**Finding the strain along [0001] under uniaxial stress at which V3Fe3Sn2 (P-6m2) reaches a target mean nearest-neighbour distance**

I looked for the strain along [0001] under uniaxial stress that brings the mean nearest-neighbour distance of V3Fe3Sn2 (P-6m2) to 2.542 Å, within 0.001 Å, using PET-OMat-S in UPET 0.3.1 and trying one setting after another. I should add that I can only run the calculations at 0, +1.5, +3 and +4.5 % and at nothing in between.

The first run, at 0 %, gave 2.550 Å. Since the starting run sat at the extreme end of the range and its result was already too high, the search could only move the other way. I tried +1.5 % next and got 2.545 Å.

From a linear estimate based on the last two runs, the target should lie near +2.4 %, so I went to the nearest available setting, +3 %, and got 2.542 Å. Since this lies within the tolerance, the search was complete after three runs.